# Crystals that contain molybdenum and their longitudinal speeds of sound: finding a match

We have 11 crystals that contain molybdenum and want one whose longitudinal speed of sound is 7.150 km/s, plus or minus 0.050 km/s. One candidate at a time, we calculate it with PBEsol in GPAW. The table below lists the mean nearest-neighbour distance for every candidate, taken from earlier calculations.

\begin{tabular}{lr}
\hline
candidate & mean nearest-neighbour distance (Å) \\
\hline
Ta3MoC4 (Pmmm) & 2.20 \\
MoSiGe (C2/m) & 2.60 \\
VMo2SiC4 (P3m1) & 1.96 \\
Ba2WMoO6 (Fm-3m) & 2.16 \\
PtMo3 (Cu3Au type) & 2.77 \\
PdMo3 (Cu3Au type) & 2.77 \\
TiIrWMo (F-43m) & 2.69 \\
Mo2AsP (Pmm2) & 2.46 \\
TiVIrMo (F-43m) & 2.64 \\
TaMo2SiC4 (P3m1) & 1.99 \\
Mo2SiGe3 (Amm2) & 2.64 \\
\hline
\end{tabular}

For crystals that contain molybdenum, the mean nearest-neighbour distance and the longitudinal speed of sound have mostly moved in opposite directions in earlier results: a larger mean nearest-neighbour distance, a lower longitudinal speed of sound. That tells us where to look next. So we try Mo2AsP first, and the longitudinal speed of sound is 6.818 km/s. Too low. We go to a smaller mean nearest-neighbour distance and take Ta3MoC4, whose mean nearest-neighbour distance is 2.20 Å. That gives 6.921 km/s. The value is below the target, so we move to Ba2WMoO6, with its smaller mean nearest-neighbour distance of 2.16 Å. It gives 6.213 km/s. Against what the rule of thumb suggests, Ba2WMoO6 takes us further from the target, which shows the mean nearest-neighbour distance isn't the whole story. We're under the target, so the next candidate should have a smaller mean nearest-neighbour distance. VMo2SiC4 has 1.96 Å, and it comes out at 7.161 km/s. This is close enough to the target of 7.150 km/s, so the search can stop with this crystal.